**Which of the crystals that contain tantalum reaches the wanted density of states near the Fermi level?**

We calculate the density of states near the Fermi level of 8 crystals that contain tantalum one by one with LDA (VWN) in FLEUR MaX-R8.1 until one reaches 0.81 states/eV per atom within 0.02 states/eV per atom. We relax the crystal structures with r2SCAN before these calculations.

We already know the mean atomic mass of all candidates, as the following table shows.

| candidate | structure | mean atomic mass (u) |
|---|---|---|
| TiTaCu2 | P-6m2 | 89 |
| HfTaCu2 | P-6m2 | 122 |
| TaNb2CN2 | P-3m1 | 68 |
| Ta3MoO6 | R3 | 73 |
| Ta2Nb2CN3 | P4/mmm | 75 |
| Hf2Ta3 | C2/m | 180 |
| ZrTaCu2 | P-6m2 | 100 |
| ZrHfTa2Si2 | Fmm2 | 115 |

The search relies on earlier results for crystals that contain tantalum, in which a higher mean atomic mass mostly comes with a higher density of states near the Fermi level. We start with TaNb2CN2, which gives 0.44 states/eV per atom. The result is too low, so we move to a crystal with a higher mean atomic mass: ZrHfTa2Si2, with 115 u. It gives 0.56 states/eV per atom. The last value lies below the target, so the next candidate needs a higher mean atomic mass. We choose HfTaCu2 (122 u), which gives 0.82 states/eV per atom. This crystal meets the criterion, and the search closes.